Finding the pressure at which MnFeH2O4 (Pmc2_1) reaches a target volume per atom

The aim of this search is to find the pressure at which the volume per atom of MnFeH2O4 (Pmc2_1) reaches 8.067 Å³, within 0.020 Å³. Each setting is checked by a calculation with r2SCAN in VASP 6.6.1. Runs are possible only at the following settings: 0, 2, 4 and 6 GPa.

The first run, at 0 GPa, gives 8.430 Å³. The latest result is too high. The next setting is taken from the side indicated by the fact that pressure lowers the volume per atom, so the search proceeds to 2 GPa, where the value is 8.303 Å³. Drawing a straight line through the two most recent results puts the target near 5.7 GPa, so the next run uses the closest available setting, 6 GPa, and obtains 8.080 Å³. With this, the target of 8.067 Å³ is met within the tolerance, and no further runs are needed.